**Reaching a target volume per atom in CdSe (zinc blende) by varying the biaxial strain in the (110) plane**

The question: at which biaxial strain in the (110) plane does the volume per atom of CdSe (zinc blende) reach 29.1 Å³, within 0.1 Å³? Calculations with r2SCAN in VASP 6.6.1 answer it. Runs are available only at 0, +0.8, +1.6 and +2.4 %.

The first run, at +1.6 %, gives 29.4 Å³. So far the value is too high. We know that stretching a crystal usually gives it more volume. The search therefore moves to +0.8 %. The result is 29.1 Å³. This falls within the tolerance. No further runs are needed.